Tuning the volume per atom of YFeNi4Se8 (F-43m) by pressure

The volume per atom of YFeNi4Se8 (F-43m) should come to 20.31 Å³, within 0.08 Å³. The pressure that achieves this is sought with MACE-MPA-0 in MACE 0.3.16. Runs are possible only at 0, 1.5, 3, 4.5 and 6 GPa.

Starting at 0 GPa yields 20.78 Å³. Because pressure lowers the volume per atom, a value that is too high calls for a move toward 3 GPa. There the result is 19.89 Å³. Drawing a straight line through the last two results puts the target at about 1.6 GPa. The run at 1.5 GPa, the nearest setting, gives 20.30 Å³. This lies within the tolerance. Done in three runs.